A wanted lattice parameter a for Si7Ge2Sn7 (P3m1) by adjusting the pressure

The aim is the pressure at which Si7Ge2Sn7 (P3m1) has a lattice parameter a of 4.175 Å, to within 0.004 Å. Calculations use PBEsol in GPAW 26.7.0. Runs are restricted to 0, 1, 2, 3 and 4 GPa, and the search is confined to these settings.

A first run at 3 GPa yields 4.108 Å. It is known that pressure usually shortens the lattice parameters. Because the current value is too low, the next run used 1 GPa and obtained 4.150 Å. Drawing a straight line through the last two results puts the target near -0.2 GPa. The run at 0 GPa, the nearest setting, gives 4.174 Å. That result is within the tolerance, and the search stops after three runs.